At which thickness of a film with (10-10) faces does the band gap of CdTe (wurtzite) reach 1.421 eV, within 0.040 eV? I ran PBEsol calculations in GPAW to find out. The geometries used here were relaxed with PBE first. For this check, the available settings are 4, 8.1, 12.1 and 16.2 Å, so the answer has to come from one of those.

Starting at 16.2 Å gives 1.055 eV.

The value from the first run is too low, and that run used the end setting of the range. So the only settings worth trying are on the opposite side. With 12.1 Å the result is 1.199 eV.

That moved toward the target but fell short. The next run, at 8.1 Å, gives 1.405 eV.

This one is inside the tolerance, and the search ends with three runs.